### Searching crystals that contain gallium for a target shear modulus

The question is which of 10 crystals that contain gallium has a shear modulus of 81 GPa, within 5 GPa. We calculate the shear modulus one candidate at a time with MACE-MPA-0+D3(BJ) in MACE. We already have the volume per atom of every candidate from earlier calculations. The table sums it up.

| candidate | volume per atom (Å³) |
|---|---|
| Y2Sc9GaN12 (C2/m) | 11.65 |
| AlGaIn2O6 (P-3m1) | 11.42 |
| Al2GaB2As5 (Imm2) | 18.72 |
| Ga4TeSe3 (Cm) | 25.72 |
| Ga3In5S8 (P3m1) | 25.10 |
| Zn2Ga2CdO6 (R3m) | 12.03 |
| Ga2SbAs (Pmc2_1) | 25.70 |
| GaAlAs2 (Pmn2_1) | 22.81 |
| Sc3AlGaN5 (I4mm) | 10.46 |
| Al5Ga2InTe3Se5 (Pm) | 27.42 |

The choice is guided by earlier results for crystals that contain gallium, where a larger volume per atom usually came with a lower shear modulus.

1. Starting with GaAlAs2, we get a shear modulus of 36 GPa.
2. The result is below target, so a smaller volume per atom is called for. Al2GaB2As5 has 18.72 Å³ and comes out at 39 GPa.
3. Below target, so on to Zn2Ga2CdO6, where the volume per atom is smaller (12.03 Å³). It gives 33 GPa.
4. Zn2Ga2CdO6 moved us further from the target, contrary to the rule of thumb. So volume per atom alone does not decide it, and we continue. Since the value is too low, we try Sc3AlGaN5, which has a smaller volume per atom of 10.46 Å³. Result: 137 GPa.
5. A linear estimate from the last two points lands at about 11.31 Å³ for volume per atom. The closest remaining candidate is AlGaIn2O6 (11.42 Å³), which gives 79 GPa.

So this is the one, and the search ends here.